### Matching a desired maximum zone-centre phonon frequency without LO shift among crystals with the wurtzite structure

This search aims to find which of 10 crystals with the wurtzite structure reaches a maximum zone-centre phonon frequency without LO shift of 565.73 cm⁻¹, to within 30.00 cm⁻¹. The calculations use SevenNet-l3i5 in SevenNet 0.13.0, one crystal after another.

Each candidate's bulk modulus has been calculated before, and those values are collected below.

<table>
<tr><th>candidate</th><th>bulk modulus (GPa)</th></tr>
<tr><td>InP</td><td>60.27</td></tr>
<tr><td>InSb</td><td>36.49</td></tr>
<tr><td>AlN</td><td>197.78</td></tr>
<tr><td>InAs</td><td>49.94</td></tr>
<tr><td>CdTe</td><td>36.72</td></tr>
<tr><td>CdSe</td><td>44.73</td></tr>
<tr><td>BN</td><td>379.50</td></tr>
<tr><td>CdS</td><td>53.16</td></tr>
<tr><td>InN</td><td>126.43</td></tr>
<tr><td>SiC</td><td>215.98</td></tr>
</table>

Among crystals with the wurtzite structure, the bulk modulus and the maximum zone-centre phonon frequency without LO shift tend to rise together in earlier results, so a higher bulk modulus points to a higher maximum zone-centre phonon frequency without LO shift. This helps decide where to look. The search starts with InAs, which gives 201.88 cm⁻¹. The value lies below the target. A higher bulk modulus is needed, and AlN, with 197.78 GPa, gives 729.13 cm⁻¹. On a linear estimate from the last two results, the target lies at a bulk modulus near 151.96 GPa. InN, with 126.43 GPa, is the closest of the remaining crystals and gives 553.63 cm⁻¹. That is within the tolerance, so this crystal is the one the search was looking for, found after three runs.